**Hunting through sheets that contain tungsten for a target ionisation energy**

Which of 9 sheets that contain tungsten has an ionisation energy of 4.603 eV, within 0.050 eV? I calculated the ionisation energy with HSE06@PBE in GPAW, one candidate at a time. All structures were first relaxed with PBE+D3(BJ), and the calculations start from those.

Before choosing, it helps to look at the band gap of the candidates, which earlier calculations have already supplied. The table below gathers them.

| candidate | form | band gap (eV) |
|---|---|---|
| W2MoS6 | single layer | 2.44 |
| WMo2Se4S2 | single layer | 2.18 |
| WSe2 | parallel, Se over Se | 1.95 |
| WTeSe | 4 layers | 1.04 |
| WMoTe4 | single layer | 1.64 |
| ZnWO4 | single layer | 5.47 |
| W2TeSe3 | 2 layers | 1.48 |
| W2MoSe2S4 | single layer | 2.33 |
| WMo2Se2S4 | single layer | 2.29 |

Earlier results offer a useful hint for sheets that contain tungsten. Those with a larger band gap mostly also have a higher ionisation energy, so I chose with that in mind.

The first candidate is WMo2Se2S4, and its ionisation energy comes out as 5.747 eV.

The result is above the target, so I picked WTeSe, whose band gap is smaller at 1.04 eV. It gives 4.243 eV.

The linear estimate from the last two results is a band gap of about 1.34 eV. W2TeSe3, with 1.48 eV, is nearest among those left and gives 4.624 eV.

This crystal fits the target of 4.603 eV, and I stopped there after three runs.